### Finding the pressure at which SrO (CsCl type) reaches a given density

At which pressure does SrO (CsCl type) have a density of 6.215 g/cm³, within 0.040 g/cm³? The calculations below, done with HSE06 in VASP, answer this. Settings other than 0, 5, 10, 15 and 20 GPa cannot be run.

I started at 5 GPa, which gives 5.997 g/cm³. The value so far is too low. Since pressure raises the density, the next run was 10 GPa, which gave 6.227 g/cm³. That is within the tolerance of the target, so the search ends here. Exactly 6.215 g/cm³ would correspond to about 9.74 GPa, by interpolation between the runs.